For TaGa3 (I4/mmm), which biaxial strain in the (001) plane gives a mean nearest-neighbour distance of 2.7427 Å, within 0.0050 Å? We answer this with calculations in the unnamed code, using r2SCAN. Only the settings -1.2, 0, +1.2 and +2.4 % are available for calculation.

A first calculation at 0 % yields 2.6794 Å. The current value is too low. It is known that stretching a crystal usually moves its atoms apart, so the appropriate next step is +2.4 %, for which the value is 2.7437 Å. That is close enough to the target to count, and the search ends here. If we interpolate between the runs, the value of exactly 2.7427 Å corresponds to about +2.36 %.